## Finding the biaxial strain in the (001) plane that gives LaCuSeO (P4/nmm) the mean nearest-neighbour distance we want

Which biaxial strain in the (001) plane gives LaCuSeO (P4/nmm) a mean nearest-neighbour distance of 2.481 Å, to within 0.001 Å? We find out by calculating with PBE in CP2K 2026.2. We can only run calculations at -2, -1, 0, +1 and +2 %, so those are the settings we have to work with.

Running first at 0 %, we get 2.469 Å. Right now we are too low. Here the physics helps: stretching a crystal usually moves its atoms apart. That points us to +2 %, which gives 2.481 Å. We now hit 2.481 Å within the tolerance, which finishes the search after two runs.